One of 10 sheets that contain selenium with an electron affinity of 4.36 eV, within a tolerance of 0.05 eV, is sought. The candidates are calculated in turn with PBE+D3(BJ), using SIESTA 5.4.2. Earlier calculations provide the mean nearest-neighbour distance for every candidate. These values are collected in the following table.

\begin{tabular}{lrr}
\hline
candidate & form & mean nearest-neighbour distance (Å) \\
\hline
GaInSe2 & 2 layers & 2.53 \\
InSe & 3 layers & 2.68 \\
Sb2Te2Se & 3 layers & 3.01 \\
BiSbSe3 & single layer & 2.89 \\
Al2SeS & single layer & 2.40 \\
Ga2SeS & 4 layers & 2.43 \\
GaSe & 3 layers & 2.48 \\
ZnBi2Se4 & 2 layers & 2.80 \\
SnSeS & single layer & 2.66 \\
SnSe2 & single layer & 2.76 \\
\hline
\end{tabular}

Earlier results for sheets that contain selenium show that those with a larger mean nearest-neighbour distance mostly have a larger electron affinity. This is used to guide the choice of candidates.

The calculation is first performed for SnSeS, yielding an electron affinity of 5.13 eV. Since the value exceeds the target, a candidate with a smaller mean nearest-neighbour distance is chosen, namely Ga2SeS (2.43 Å). The calculation yields 3.93 eV. A straight line through the last two points meets the target at a mean nearest-neighbour distance of about 2.51 Å. The candidate nearest to this among those left is GaInSe2 (2.53 Å), which gives 4.41 eV. With this, the crystal that was sought has been found.